In this exercise, we look for the biaxial strain in the (10-10) plane at which ZnHgTeSe (R3m) has a volume per atom of 28.7 Å³, to within 0.1 Å³. The calculations use PET-MAD-S 1.6 in UPET. In this exercise, calculations are limited to -3, -2, -1 and 0 %.

At 0 %, the first calculation gives 29.0 Å³.

The current value is too high. We know that stretching a crystal usually gives it more volume. That points to -1 % as the next setting, and it gives 28.7 Å³.

We are within the tolerance now, so the search stops here after two runs.